We look for the biaxial strain in the (001) plane that brings the density of ZrTi2MoC4 (C2/m) to 6.43 g/cm³, with a tolerance of 0.01 g/cm³, using r2SCAN calculations in GPAW 26.7.0. Calculations can only be run at the following settings: -1.5, -1, -0.5 and 0 %.

At −1.5 %, the first calculation gives 6.47 g/cm³. The current value is too high, and stretching a crystal usually lowers its density. This points towards −0.5 %, where the result is 6.38 g/cm³. A linear estimate from the last two runs puts the target at about −1.06 %. The nearest setting we can use is −1 %, giving 6.43 g/cm³. This result is close enough to the target, so no further runs are needed.

For reference, all of the runs are collected in the following table in the order they were made.

| strain (%) | density (g/cm³) |
|---|---|
| −1.5 | 6.47 |
| −0.5 | 6.38 |
| −1 | 6.43 |